Finding the pressure that gives SiGe (Cm) a chosen lattice parameter b

The aim is to find the pressure at which SiGe (Cm) has a lattice parameter b of 3.9236 Å, to within 0.0010 Å. Each trial setting is calculated with MACE-MPA-0 using MACE. Runs are available at 0, 0.5, 1 and 1.5 GPa and at no other settings.

The first run, at 0 GPa, gives 3.9466 Å. The value obtained so far is too high. Since pressure usually shortens the lattice parameters, the next run uses 0.5 GPa, which gives 3.9385 Å.

A straight line through the last two runs reaches the target at about 1.42 GPa. The nearest available setting is 1.5 GPa, which gives 3.9230 Å. The result is close enough to the target of 3.9236 Å, and no further runs are needed.

All runs discussed so far are collected in the following table, in the order they were carried out.

| pressure (GPa) | b (Å) |
|---|---|
| 0 | 3.9466 |
| 0.5 | 3.9385 |
| 1.5 | 3.9230 |